Which of 10 crystals that contain arsenic has a band gap of 2.59 eV, within 0.08 eV? We calculate the band gap for one candidate at a time with r2SCAN in GPAW. The structures used here come from a prior relaxation with PBE.

The mean atomic mass is already known for each candidate and is listed below.

| candidate | structure | mean atomic mass (u) |
|---|---|---|
| GaInAsP | R3m | 72.61 |
| AlInAsP | P3m1 | 61.92 |
| Rb2PdBiAs | Amm2 | 112.25 |
| GaBSbAs | R3m | 69.30 |
| In8Sb3As3P2 | P3m1 | 98.16 |
| TaAsO4 | Cmmm | 53.31 |
| Ga2BAs3 | Imm2 | 62.50 |
| Al2InAs3 | Cmc2_1 | 65.59 |
| PbAs2O6 | P-31m | 50.34 |
| Nb2AsPO10 | P-4m2 | 32.26 |

The choice is guided by earlier results for crystals that contain arsenic: those whose mean atomic mass is higher mostly have a band gap that is smaller. Starting with GaInAsP, the calculation gives 0.56 eV. With the result below the target, we try Nb2AsPO10, whose mean atomic mass of 32.26 u is lower. Its result is 3.65 eV. A linear estimate from the last two results points to a mean atomic mass near 46.10 u. The nearest remaining candidate is PbAs2O6, at 50.34 u, which yields 2.55 eV. This crystal fits the target of 2.59 eV, which ends the search.